Among 14 crystals of space group P-3m1, the one with an elastic constant C11 of 60 GPa is to be found, to within 10 GPa. The candidates are calculated one at a time in UPET with PET-OMat-S. The volume per atom of each candidate is known from earlier calculations and is listed in the following table.

```
candidate  volume per atom (Å³)
LiAg2                    16.886
Nb2AlAsS4                19.100
LuScMn2O6                11.922
Cu4AgS4                  17.177
NiAgSn2                  20.445
HgPb2Te3                 33.244
TiPdTe4                  27.022
LuScAl2O6                11.017
AuSn2Sb                  27.602
TiAl2Ru3                 13.939
Li4ZnFeO4                 9.030
ZrRu2N3                  10.404
PdPtTe2                  22.186
Mg3P2                    19.636
```

Among crystals of space group P-3m1, a larger volume per atom has mostly been found together with a lower elastic constant C11 in earlier results. The search is guided by this rule.

The first candidate is ZrRu2N3, for which an elastic constant C11 of 534 GPa is obtained. This result is too high, so a crystal with a larger volume per atom is chosen next: HgPb2Te3, whose volume per atom is 33.244 Å³. It gives 41 GPa. This result is too low, so a crystal with a smaller volume per atom is chosen next: AuSn2Sb, whose volume per atom is 27.602 Å³. It gives 47 GPa. A linear estimate from the last two results gives a volume per atom of about 15.378 Å³ for the target. Among those left, TiAl2Ru3 is nearest with 13.939 Å³. It gives 321 GPa. From the last two results, a straight line suggests a volume per atom of about 26.954 Å³. The candidate closest to this is TiPdTe4, with 27.022 Å³, and a value of 64 GPa is found. With this crystal the target is reached, so no further candidates need to be calculated.